Reaching a chosen density in Ga4C (P-43m) by adjusting the pressure

At which pressure does Ga4C (P-43m) attain a density of 6.70 g/cm³, within 0.03 g/cm³? LDA calculations in Quantum ESPRESSO 7.5 address this. Runs are available at 0, 2, 4, 6 and 8 GPa and at no intermediate values.

Starting from 0 GPa, the result is 6.40 g/cm³.

Physical reasoning sets the next step: pressure raises the density. As the value is too low, the search continues at 2 GPa and obtains 6.55 g/cm³.

From a straight line through the two latest results, the target lies near 4.0 GPa. We use 4 GPa, the closest setting, and obtain 6.69 g/cm³.

Since this matches the target of 6.70 g/cm³ within the tolerance, no further runs are needed.